# Identifying, among crystals of space group P4/nmm that contain fluorine, a crystal with a given effective electron mass

The question is which of 9 crystals of space group P4/nmm that contain fluorine has an effective electron mass of 0.58 mₑ, within 0.01 mₑ. The effective electron mass is calculated with PBE in VASP, one candidate at a time. Values of the band gap from earlier calculations are available for all candidates and are given in the table.

```
candidate  band gap (eV)
SrClF              5.944
PbIF               2.290
BaZnPF             0.440
PBrF4              2.118
BaBrF              4.863
BaCdSbF            0.307
BaZnNF             1.552
PbClF              3.463
CaAgOF             0.330
```

For crystals of space group P4/nmm that contain fluorine, earlier calculations indicate that the effective electron mass is mostly larger where the band gap is larger. The search made use of this.

A calculation for BaZnPF, the first candidate, yields 0.24 mₑ.

Too low a value calls for a larger band gap, so BaBrF, with 4.863 eV, follows and gives 0.55 mₑ.

A straight line through the last two results puts the target at a band gap of about 5.291 eV. Of the remaining candidates, SrClF comes closest with 5.944 eV, and it gives 0.58 mₑ.

This crystal is therefore the one that was sought, and the search ended there.